The target is an ionisation energy of 5.93 eV, within 0.08 eV. The candidates are 9 films with (110) faces. Each run uses r2SCAN in GPAW on one candidate. The structures used here come from an earlier relaxation with LDA.

Previous calculations provide the band gap of all candidates. The table below lists them.

| candidate | crystal structure | film | band gap (eV) |
|---|---|---|---|
| ZnSe(110) | zinc blende | 11.8 Å | 2.44 |
| GaN(110) | – | 8 Å, Ga at the surface | 2.11 |
| Ga3In2N5(110) | – | 8 Å, In at the surface | 0.28 |
| MgO(110) | – | 8 Å, Mg at the surface | 3.53 |
| SiO2(110) | rutile | 14.7 Å | 4.77 |
| GaCuSe2(110) | I-42d | 7.8 Å | 1.49 |
| Mg3Cd2O5(110) | – | 8 Å, Cd at the surface | 1.31 |
| GaAs(110) | Pa-3 | 9.7 Å | 0.65 |
| Ta2O5(110) | Cmmm | 11.0 Å | 2.89 |

Within films with (110) faces, the ionisation energy is mostly higher where the band gap is larger. This rule from earlier results directs the search.

1. The first candidate is Ga3In2N5(110). Its ionisation energy comes out as 4.68 eV.
2. This is below the target. The next crystal is GaN(110), whose band gap of 2.11 eV is larger. It gives 5.96 eV.

This value is close enough to the target. No further crystal is checked.